The question is at which biaxial strain in the (001) plane the volume per atom of Al6CuPt2 (I4/mmm) reaches 17.07 Å³, within 0.02 Å³. We answer it with MACE-MPA-0 calculations in MACE 0.3.16. Keep in mind that the calculations are available at -0.75, 0, +0.75 and +1.5 % and at no other settings.

Starting at +1.5 %, we obtain 17.19 Å³.

The current value is too high, and stretching a crystal usually gives it more volume. This points to +0.75 % as the next setting. The run gives 17.08 Å³.

This falls inside the tolerance, so no further runs are needed. In total the search took two runs.